**Ga3InO6 (Cm): setting the band gap by changing the share of Ga replaced by Al**

For Ga3InO6 (Cm), the share of Ga replaced by Al is changed until the band gap is 2.58 eV, within 0.07 eV. All runs are done with PBE+D3(BJ) in SIESTA. The structures used here were relaxed with PBE before these calculations were made. Only the values 0, 33.3, 66.7 and 100 % can be sampled in the calculations.

At 33.3 %, the first run gives 1.99 eV. The value is too low. A second run, at 66.7 %, is needed to see which way to go. It gives 2.58 eV. The value is within the tolerance. No further runs are needed. The search took two runs.